At what biaxial strain in the (0001) plane does GaSb (wurtzite) arrive at a mean nearest-neighbour distance of 2.633 Å, give or take 0.002 Å? The search below answers this with PBEsol calculations in GPAW. Runs are available at -1, -0.5, 0, +0.5 and +1 % and at no other settings.

The search begins at 0 %, where the result is 2.642 Å. So far the result is too high. Physics offers a guide here: stretching a crystal usually moves its atoms apart. Following that hint, the next run uses -0.5 % and yields 2.634 Å. With that, the target of 2.633 Å is met within the tolerance, and two runs turned out to be enough.